# Li2Se (antifluorite): search over biaxial strain in the (111) plane for a target minimum direct gap

Goal: a minimum direct gap of 4.202 eV for Li2Se (antifluorite), within 0.010 eV, by tuning the biaxial strain in the (111) plane. Calculations: MS2 in GPAW 26.7.0. I can only run the calculations at -2, -1, 0, +1 and +2 %.

The first run, at +2 %, gives 3.924 eV. My starting point was already at the end of the range, and the result there was too low. That leaves only one direction to go, so the next run was 0 %, which gave 4.156 eV. Closer, but not there yet. Going further in the same direction, -1 % gives 4.201 eV. That matches 4.202 eV within tolerance. Done.